The lattice parameter c of GaCuSe2 (I-42d) was to be brought to 11.355 Å, within 0.010 Å, by choice of the share of Ga replaced by Tl. The runs used SevenNet-l3i5+D3(BJ) in SevenNet. Runs were possible only at the following settings: 0, 6.25, 10 and 25 %.

The first run, at 10 %, gave 11.201 Å. Too low so far. One run alone could not show the direction, and a second was made at 0 %, with 11.102 Å.

From the last two runs, a linear estimate pointed to about 25.6 %. At 25 %, the nearest setting available, the result was 11.352 Å. With this the target was reached within the tolerance. The search took three runs in total.